# Finding a crystal with a set shear modulus among crystals that contain titanium

One of 13 crystals that contain titanium is wanted whose shear modulus is 88 GPa within 7 GPa. The shear modulus comes from HSE06 runs in the unnamed code, one crystal per run.

The candidates and their volumes per atom, as obtained in earlier calculations:

| candidate | structure | volume per atom (Å³) |
|---|---|---|
| ZrTiNi2Ge2 | P-4m2 | 15.7 |
| Hf3TiO8 | Immm | 12.0 |
| TiNi3 | Cu3Au type | 11.3 |
| Ti3VC4 | I4/mmm | 9.6 |
| HfTiAl4 | F-43m | 16.5 |
| TiPd7 | Fm-3m | 14.8 |
| TiTaW2 | Heusler | 16.3 |
| Ti3Ag5 | Amm2 | 17.4 |
| Ti4NiPt3Ge4 | P-43m | 16.7 |
| Ti2VC3 | P-3m1 | 9.5 |
| Ti2VC3 | Immm | 9.5 |
| TiRh7 | Fm-3m | 13.6 |
| TiAl | P4/mmm | 16.0 |

Among crystals that contain titanium, a larger volume per atom has mostly gone with a lower shear modulus in earlier results, and the search uses this.

We start with Ti2VC3 (P-3m1) and obtain 228 GPa.

The value exceeds the target, so the next candidate has a larger volume per atom. ZrTiNi2Ge2, at 15.7 Å³, gives 92 GPa.

It meets the target 88 GPa, and the search ends with this crystal.